Using PET-MAD-S 1.6+D3(BJ) in UPET, I searched for the pressure at which Mg3TeSeS (P3m1) has a volume per atom of 25.8 Å³, to within 0.1 Å³. The available runs cover 0, 0.5, 1 and 2 GPa and nothing in between.

I start at 0 GPa and get 26.8 Å³. With the value too high, I used what is known from physics: pressure lowers the volume per atom. That pointed me to 0.5 GPa, and the run gave 26.5 Å³. By a linear estimate from the last two runs, the target lies near 1.67 GPa. I run the closest available setting, 2 GPa, and get 25.8 Å³. That is within the tolerance, so I ended the search here after three runs.